Which of 14 crystals that contain sulfur reaches a minimum direct gap of 1.3 eV, within 0.1 eV? We compute candidates one by one using PBEsol+D3 in SIESTA. Each candidate comes with a known mean atomic mass, as follows:

| candidate | structure | mean atomic mass (u) |
|---|---|---|
| MgCd2S3 | I-4m2 | 57.55 |
| NaLiS2 | P3m1 | 23.51 |
| Cd5HgSeS5 | P31m | 83.49 |
| CdCu2SiSe2S2 | Fmm2 | 61.21 |
| SnSeS | P3m1 | 76.58 |
| AlAgS2 | I-42d | 49.74 |
| MgZn4SeS4 | R3m | 49.30 |
| CdS | wurtzite | 72.23 |
| MgCdS2 | R3m | 50.21 |
| SnS2 | P6_3mc | 60.94 |
| MgS | P6_3mc | 28.18 |
| Sr2Sb2S3O2 | C2/m | 60.77 |
| Zn3CdSe2S2 | Cmm2 | 66.33 |
| AlAgS2 | R-3m | 49.74 |

Within crystals that contain sulfur, earlier results show that a higher mean atomic mass mostly means a smaller minimum direct gap. The search relies on this rule for these crystals only.

The calculation for Cd5HgSeS5, our first pick, gives 1.0 eV. We need a higher value and turn to SnSeS, with a lower mean atomic mass of 76.58 u. It returns 0.9 eV. Against expectation, SnSeS takes us further from the target. Clearly the mean atomic mass is not the only factor. We carry on. We need a higher value and turn to Zn3CdSe2S2, with a lower mean atomic mass of 66.33 u. It returns 1.5 eV. Linear estimate: a mean atomic mass of about 69.75 u. Nearest remaining candidate: CdS (72.23 u). Result: 1.4 eV. That matches 1.3 eV, and the search ends with this crystal after four runs.